**Looking through crystals of space group Imm2 for a given minimum direct gap**

This entry searches 12 crystals of space group Imm2 for one with a minimum direct gap of 0.492 eV, allowing 0.100 eV. I calculate candidates in turn with LDA, using GPAW. These calculations start from structures relaxed earlier with r2SCAN. Each candidate's mean atomic mass is already available and appears in the table below.

```
candidate   mean atomic mass (u)
Cd2SiH2O5                  33.49
Hg2SiH2O5                  51.13
Al2GaSbP2                  51.23
LaYAl2O6                   37.78
AlGa2As3                   65.20
AlGa2Sb2As                 80.81
GaIn2P3                    65.38
ZnCd2SeS2                  72.22
Al2InSb3                   89.01
Si5Sn                      43.19
Zn2SiH2O5                  24.09
AlGa2As2P                  57.87
```

For crystals of space group Imm2, earlier results suggest that a higher mean atomic mass mostly goes with a smaller minimum direct gap, and the choice of candidates follows this.

LaYAl2O6 is calculated first and gives 4.011 eV. Above target. The next choice is Al2InSb3, with a higher mean atomic mass of 89.01 u, giving 0.587 eV. So this is the crystal that fits the target of 0.492 eV. The search ends after two runs.